For NiSi2 (fluorite) I wanted the share of Ni replaced by Ru at which the lattice parameter a reaches 5.562 Å, within 0.010 Å. I searched for it with PET-OMat-S calculations in UPET 0.3.1. Runs can be done at 0, 25, 50, 75 and 100 % and at no other setting.

The search began at 0 %, with a result of 5.430 Å. The first run, made at the limit of the available settings, produced a value that was too low. All remaining candidates therefore lay on one side of it, and of these I took 50 %, which gave 5.556 Å. Since this lies within the tolerance, no further runs were needed. The search took two runs in total.